Here the uniaxial stress of ScNbPb2O6 (Pmm2) should come out at 1.366 GPa, within 0.300 GPa. The unknown is the strain along [010] under uniaxial stress. We search for it with r2SCAN runs in VASP 6.6.1. Bear in mind that the runs are limited to -1.6, -0.8, +0.8 and +1.6 %.

A first calculation at −0.8 % gives −1.348 GPa.

So far the value is too low. Since more stretching needs more tensile stress, the search moves to +0.8 %. The result is 1.357 GPa. This is within the tolerance, so the search ends.